# Search over share of Ge replaced by Si for a set Debye temperature in Ge (diamond)

This brief seeks the share of Ge replaced by Si that brings the Debye temperature of Ge (diamond) to 416.0 K within 10.0 K, using PBEsol in the unnamed code. The choice of setting is confined to 0, 37.5, 50, 87.5 and 100 %.

The search starts at 87.5 %, which gives 565.2 K. The value is too high. With only one run the direction is unknown, so a second run follows at 50 %, giving 453.0 K. The straight line through the two most recent runs meets the target at about 38 %. At 37.5 %, the nearest setting, the result is 423.0 K. That is close enough to 416.0 K, and the search finishes here.

The complete set of runs, listed in the order performed, is as follows.

| share replaced (%) | elastic Debye temperature (K) |
|---|---|
| 87.5 | 565.2 |
| 50 | 453.0 |
| 37.5 | 423.0 |